We screen 9 germanium-doped crystals that contain selenium for a maximum gap near the Fermi level of 0.94 eV, with a tolerance of 0.03 eV. Each calculation uses PBEsol in GPAW and treats a single candidate. Previous calculations provide the distance to the site's neighbours for all candidates. The table below collects them.

```
candidate,crystal structure,defect,mean distance to neighbours (Å)
Pb6SeS5,P2/m,"Ge-doped, cell of 24 atoms",2.8389
SnBiSbSe4,–,"Ge-doped, sheet, cell of 28 atoms",2.8155
AlGaAg2Se4,I-4,"Ge-doped, cell of 32 atoms",2.5291
Ga2CdSe4,I-4,"Ge-doped, cell of 35 atoms",2.5409
LiGa2CuSe4,I-4,"Ge-doped, cell of 32 atoms",2.5364
Na3BiSe4,I-43m,"Ge-doped, cell of 32 atoms",2.3790
BiSb3Te4Se2,–,"Ge-doped, sheet, cell of 20 atoms",2.8613
Ga4Se3S,–,"Ge-doped, sheet, cell of 32 atoms",2.5231
ZnHgSiSe4,I-4,"Ge-doped, cell of 35 atoms",2.3920
```

Earlier results for germanium-doped crystals that contain selenium show that a larger distance to the site's neighbours mostly goes with a smaller maximum gap near the Fermi level. This trend guides the choice of candidates.

1. Ge-doped AlGaAg2Se4 is calculated first. The result is 0.28 eV.
2. Since the value is below the target, we try Ge-doped Na3BiSe4, with a smaller distance to the site's neighbours of 2.3790 Å. This gives 1.04 eV.
3. We draw a straight line through the last two results. It places the target near a distance to the site's neighbours of 2.3988 Å. The nearest remaining candidate, Ge-doped ZnHgSiSe4 at 2.3920 Å, gives 0.95 eV.

This lies within the tolerance, so this crystal is the one looked for.